### Effect of biaxial strain in the (001) plane on the density of AlNi3C (Pm-3m)

At what biaxial strain in the (001) plane does the density of AlNi3C (Pm-3m) come to 6.724 g/cm³, within 0.010 g/cm³? Calculations with PBE in VASP answer this. Results are available solely for -2.25, -1.5, -0.75 and 0 %.

The search starts at 0 %, with 6.650 g/cm³.

It is known that stretching a crystal usually lowers its density. As the value obtained so far is too low, −0.75 % is chosen next and yields 6.719 g/cm³.

This is within the tolerance of the target, and the search ends.